At which biaxial strain in the (100) plane does the band gap of SiGeO4 (P2_12_12) reach 6.1 eV, within 0.1 eV? We answer this with calculations using GLLB-SC in GPAW 26.7.0. Before these calculations, the crystal structures had been relaxed with a different method, PBEsol. Runs are available at -1.2, 0, +1.2 and +2.4 % and at no other settings.

Our starting point is 0 %, which gives 5.6 eV.

The value is below the target, but a single run does not show the direction. A second run at +1.2 % gives 5.2 eV.

Drawing a straight line through the last two results, we expect the target near −1.5 %. We run at −1.2 %, the closest setting we can use, and get 6.1 eV.

This lies within the tolerance, so we are done.